We search for the biaxial strain in the (0001) plane at which the maximum zone-centre phonon frequency without LO shift of Si3Ge (R3m) equals 508.65 cm⁻¹ within 2.00 cm⁻¹, using Tersoff in LAMMPS 22 Jul 2025. Runs can only be done at -1.5, -0.75, 0, +0.75 and +1.5 %. Nothing in between is available.

Starting at 0 %, the calculation returns 517.72 cm⁻¹. This is too high, and a single run does not show which way to go. A second run at -1.5 % gives 536.28 cm⁻¹. Joining the last two results by a straight line gives about +0.73 % for the target. At +0.75 %, the nearest setting, the result is 508.04 cm⁻¹. This lies within the tolerance, and the search ends.

Below, the runs discussed above are listed in the sequence in which they were performed.

```
strain (%)  max. phonon at Γ, no LO shift (cm⁻¹)
0                                         517.72
-1.5                                      536.28
0.75                                      508.04
```